Task: find the biaxial strain in the (0001) plane at which HfSnSe4 (P-3m1) has an in-plane stress of -0.9 GPa, within 0.2 GPa. The runs use MACE-MPA-0+D3(BJ) in MACE. The choice of setting is limited to -1.6, -0.8, +0.8 and +1.6 %.

At -1.6 %, the first run gives -2.1 GPa.

The current value is too low. Physics tells us that more stretching needs more tensile stress. This points to -0.8 %, which gives -1.0 GPa. This meets the target -0.9 GPa. No further runs are needed.